The aim is to locate the biaxial strain in the (100) plane for which the volume per atom of Ir2RuWO8 (Cmmm) comes to 10.83 Å³ within 0.02 Å³, using PBE in VASP 6.6.1. Only -3, -2, -1 and 0 % are available as settings for the runs.

A first calculation at 0 % comes out at 11.14 Å³. Because stretching a crystal usually gives it more volume, a result that is too high points toward -1 %. Running that setting gives 10.97 Å³. A straight line through the last two runs reaches the target at about -1.8 %. The nearest available setting is -2 %, which gives 10.82 Å³. That meets the target within the tolerance, so we can stop here.

All of the runs mentioned so far are collected below, in the order in which they were made.

```
strain (%)	volume per atom (Å³)
0	11.14
-1	10.97
-2	10.82
```